Search over strain along [100] under uniaxial stress for a target density in Ga3In2Sb5 (Imm2)

The task is to find the strain along [100] under uniaxial stress at which the density of Ga3In2Sb5 (Imm2) reaches 5.578 g/cm³, within 0.007 g/cm³, using r2SCAN calculations in VASP. Runs are possible at -3.6, -2.4, -1.2 and 0 % only, so the answer has to be one of these settings.

A first run is made at 0 % and gives 5.560 g/cm³. So far the result is too low, and because stretching a crystal usually lowers its density, the search moves to -2.4 %. There the calculation gives 5.630 g/cm³. With the target bracketed by the runs at -2.4 % and 0 %, a setting in between, -1.2 %, comes next and yields 5.595 g/cm³. Between -1.2 % and 0 %, two neighbouring settings, the result passes through 5.578 g/cm³, but neither one lies within the tolerance. The nearest result is 5.595 g/cm³ for -1.2 %. A straight line between them would reach the target at roughly -0.6 %.

Below, the runs are collected in the order in which they were performed.

| strain (%) | density (g/cm³) |
|---|---|
| 0 | 5.560 |
| -2.4 | 5.630 |
| -1.2 | 5.595 |